## Adjusting biaxial strain in the (001) plane to reach a target minimum direct gap in GaAlSb2 (P-4m2)

This search looks for the biaxial strain in the (001) plane that brings the minimum direct gap of GaAlSb2 (P-4m2) to 0.657 eV within 0.020 eV. All runs use PBEsol+D3(BJ) in VASP 6.6.1. Runs are possible only at the following settings: -1.2, 0, +1.2 and +2.4 %.

A first run at 0 % comes out at 0.612 eV. Next comes +1.2 %, because the value is too low and one run alone does not tell which way to go. This gives 0.442 eV.

That step went the wrong way, so the next run is at -1.2 %, on the other side. It gives 0.658 eV. With this result inside the tolerance, no further runs are needed.